This section shows how the pressure needed for a lattice parameter c of 12.091 Å in AlGa6SbAs6 (Cm) can be found by calculation. We accept a deviation of 0.010 Å and use PBEsol in GPAW 26.7.0. The available settings are limited to 0, 1, 2 and 4 GPa, and the answer must be sought among these.

The first run, at 0 GPa, gives 12.201 Å.

The current value is too high. From physics we expect the following: pressure usually shortens the lattice parameters. Following this, we continue with 2 GPa and obtain 12.090 Å.

The value agrees with the target of 12.091 Å within the tolerance, which concludes the search after two runs.

Interpolation between the runs places the exact value of 12.091 Å at about 1.98 GPa.